Our task is to locate the share of O replaced by Se that brings the bulk modulus of Li2O (antifluorite) to 35.37 GPa, within 2.00 GPa, by means of PBEsol calculations in Quantum ESPRESSO. Only the settings 0, 25, 75 and 100 % may be used for runs. Intermediate values are not accessible.

Starting at 0 %, we obtain 83.33 GPa.

The first run was made at the extreme setting, and the value obtained is too high. Only settings on one side remain, so 75 % is taken next. It gives 40.57 GPa.

Since the last step moved toward the target without reaching it, we continue to 100 %, where the result is 35.20 GPa.

The result is within the tolerance, so the target of 35.37 GPa is met and no further runs are needed.

For reference, interpolation between the runs gives about 99.2 % as the setting for exactly 35.37 GPa.

The following table gathers the runs just described, arranged in the order in which they were performed.

| share replaced (%) | bulk modulus (GPa) |
|---|---|
| 0 | 83.33 |
| 75 | 40.57 |
| 100 | 35.20 |